At which biaxial strain in the (001) plane does the volume per atom of Mg3ZnO4 (P4/mmm) come to 9.37 Å³, within 0.01 Å³? This is determined here by calculations with PBEsol, carried out in Quantum ESPRESSO. Only the settings -2.4, -1.6, -0.8 and 0 % were available for the runs.

A first calculation at −1.6 % returns 9.28 Å³. At this point the result is too low. It is known that stretching a crystal usually gives it more volume. This points the search toward 0 %, where the value is 9.46 Å³. According to a straight line through the previous two runs, the target lies at about −0.80 %. At −0.8 %, the setting closest to this, the calculation gives 9.37 Å³. Since this falls within the tolerance, the search is finished.